# On the share of Sb replaced by As required for a given volume per atom of Al5InSb6 (Pm)

The question considered here is which share of Sb replaced by As gives Al5InSb6 (Pm) a volume per atom of 23.64 Å³, to within 0.30 Å³. It is answered with PET-MAD-S 1.6 calculations carried out in UPET. The set of settings at which calculations were possible is limited to 0, 16.7, 66.7, 83.3 and 100 %.

The starting point is 66.7 %, for which the calculation returns 25.91 Å³. As the value is too high and the direction of change is not yet known, a further calculation is performed at 83.3 %. It gives 24.82 Å³. The direction was correct but the step too small. A further run at 100 % yields 23.75 Å³. This lies within the tolerance around the target of 23.64 Å³, and the search ends after three runs.